### Biaxial strain in the (001) plane as a control on the density of ZrAs (rock salt)

Using PBE in CP2K, the biaxial strain in the (001) plane is varied until the density of ZrAs (rock salt) lies within 0.01 g/cm³ of 6.62 g/cm³. Runs are possible at 0, +0.5, +1 and +1.5 % only, so the answer has to be one of these settings.

A first run is made at 0 % and gives 6.73 g/cm³. It is known that stretching a crystal usually lowers its density. With the current value too high, this points to +0.5 %, and the result there is 6.67 g/cm³.

From a linear estimate through the last two runs, the target lies near +0.92 %, so the next run is at +1 %, the closest setting available. It gives 6.62 g/cm³. That result lies close enough to 6.62 g/cm³, so no further run is needed.